Task: find the biaxial strain in the (0001) plane at which the in-plane stress of ZrMo2N3 (P-3m1) reaches 5.751 GPa, within 1.000 GPa. Calculations with PET-MAD-S 1.6 in UPET 0.3.1 answer this. Runs are possible only at -2, -1, +1 and +2 %.

At -1 %, the first result is -6.112 GPa. Current value: too low. It is known that more stretching needs more tensile stress. Accordingly, +1 % comes next and gives 5.503 GPa. This lies within the tolerance. Done in two runs.